Which of 12 crystals that contain germanium has a minimum direct gap of 2.68 eV, within 0.07 eV? The minimum direct gap is calculated for one candidate at a time with revPBE in GPAW. Before these calculations, each structure had been relaxed with PBE.

The mean atomic mass is available for all candidates before the search. The list follows.

| candidate | mean atomic mass (u) |
|---|---|
| GeSiC2 (R3m) | 31.2 |
| ZnGeO2 (Cmc2_1) | 42.5 |
| SiGeO4 (C222_1) | 27.5 |
| GeC (wurtzite) | 42.3 |
| Mg2WGeO6 (R3) | 40.1 |
| Si3GeC4 (P3m1) | 25.6 |
| HfGeO4 (P2_1/c) | 52.5 |
| MgGeO2 (Cmc2_1) | 32.2 |
| Si2GeN4 (P2_1/m) | 26.4 |
| SiGeS4 (P2_1) | 38.2 |
| Si4GeSn (Imm2) | 50.6 |
| Ge2N2O (Cmc2_1) | 37.9 |

Within crystals that contain germanium, the minimum direct gap is mostly smaller where the mean atomic mass is higher. Earlier results show this trend. It guides which candidate comes next.

The first run is for SiGeS4. Its minimum direct gap is 1.91 eV. Too low. MgGeO2 is chosen next for its lower mean atomic mass of 32.2 u. The result is 2.44 eV. A linear estimate from the last two results gives a mean atomic mass of about 29.5 u. The closest remaining candidate is GeSiC2, at 31.2 u. The result is 2.05 eV. The run for GeSiC2 went the wrong way. The mean atomic mass evidently does not settle the outcome by itself. To raise the value, the next candidate is Si3GeC4, with a lower mean atomic mass, namely 25.6 u. Its result is 2.68 eV. The search ends with this crystal, after four runs. Its result is within the tolerance.